The shear modulus of crystals that contain oxygen and a search for a chosen value

The question here was which of the 10 crystals that contain oxygen reaches a shear modulus of 37.0 GPa to within 2.0 GPa. I used SevenNet-0 in SevenNet 0.13.0 and calculated the candidates one after the other.

The following table shows the formation energy of the candidates, as known from earlier calculations.

```
candidate    structure  formation energy (eV/atom)
La2HfPbO6          R-3                       -2.98
Ba2ReGeO6        P-3m1                       -2.09
Lu2Zr2O7         Fd-3m                       -3.43
MgZn3CdO5           Cm                       -1.61
Rb3CuO2           R-3c                       -1.01
Cs3KP2O6F2      Pmn2_1                       -2.43
LiBiO3             R-3                       -1.24
LaAl2BiO6        P-3m1                       -2.54
Mg6ZnCd3O10         Pm                       -2.04
LaTaSi2O8        I-4m2                       -2.87
```

For crystals that contain oxygen, earlier results suggest that the shear modulus is mostly lower when the formation energy is higher. I used this rule to pick candidates. I began the search with Ba2ReGeO6 and obtained 14.1 GPa. To bring the result up, I went to La2HfPbO6, which has a lower formation energy (-2.98 eV/atom). Its result was 37.6 GPa. So this is the crystal I was searching for, and I stopped at this point.